For NaReO4 (I4_1/a), the question was at which biaxial strain in the (001) plane its density would equal 5.28 g/cm³, to within 0.01 g/cm³. Runs with PBEsol in VASP were made to answer it. Runs were possible at 0, +1.2, +2.4 and +3.6 % and at no intermediate or further settings.

The first value obtained, at +3.6 %, was 5.20 g/cm³. Because stretching a crystal usually lowers its density, and the value obtained so far was too low, the appropriate next setting was +2.4 %. It gave 5.27 g/cm³. The search was complete after two runs, with 5.27 g/cm³ at +2.4 % meeting the target of 5.28 g/cm³.